The question is which share of Sn replaced by Hf gives Si2GeSn3N8 (Pm) a mean nearest-neighbour distance of 1.8375 Å, with a tolerance of 0.0004 Å. Runs with PBEsol in GPAW 26.7.0 settle it. The calculations cover only the settings 0, 33.3, 66.7 and 100 %.

At 33.3 %, the starting point, the calculation yields 1.8392 Å. We are above the target but cannot yet tell which way to move, so we calculate at 0 % as well. This gives 1.8376 Å. The result is close enough to the target of 1.8375 Å, so no further run is needed.